In search of the right strain along [111] under uniaxial stress: the band gap of BaSnO3 (cubic perovskite)

The aim here is to find the strain along [111] under uniaxial stress at which BaSnO3 (cubic perovskite) attains a band gap of 0.87 eV, to within 0.01 eV. The answer comes from calculations with PBE+SOC, run in VASP. The crystal structures used here had previously been relaxed with PBEsol. Calculations are available only at the following settings: -1, -0.5, 0, +0.5 and +1 %.

The search begins at 0 %, where the result is 0.85 eV. Because the value is below the target and its trend is not yet known, the next run is placed at +0.5 %. It gives 0.81 eV. The step took the value further from the target, so −1 %, on the opposite side, is tried next. It returns 0.90 eV. A straight line through the previous two results meets the target at approximately −0.50 %. Running at the nearest available setting, −0.5 %, gives 0.87 eV. This meets the target within the tolerance, and four runs were needed in all.

All runs mentioned in the preceding account appear in the table below, listed in the order in which they were performed.

```
strain (%),band gap (eV)
0,0.85
0.5,0.81
-1,0.90
-0.5,0.87
```